For In2Cu (Amm2), the aim is a lattice parameter a of 4.196 Å, within 0.002 Å, by adjusting the pressure. Each run is calculated with PBEsol in VASP. Calculations are available only at 0, 0.5, 1, 1.5 and 2 GPa.

At 2 GPa, the first run yields 4.178 Å.

Since pressure usually shortens the lattice parameters and the present value is too low, 1 GPa is the natural next setting. It yields 4.195 Å.

The search thus ends after two runs, the target of 4.196 Å being met within the tolerance.